I sought the share of In replaced by Al at which the density of GaIn2Te3 (C2/m) comes to 6.6 g/cm³ with a tolerance of 0.1 g/cm³, running PBEsol calculations in GPAW 26.7.0 at several settings. Calculations are available only at the following settings: 0, 25, 50, 75 and 100 %.

The first run, at 0 %, gives 6.9 g/cm³.

I began at one end of the range of settings, and the result there was too high. All remaining candidates lie on the opposite side, so the second run uses 50 %. It gives 6.3 g/cm³.

Drawing a straight line through the two most recent points, I expect the target at about 25 %. The nearest setting I can use is 25 %, giving 6.6 g/cm³.

The result falls within the tolerance, and three runs were enough to reach it.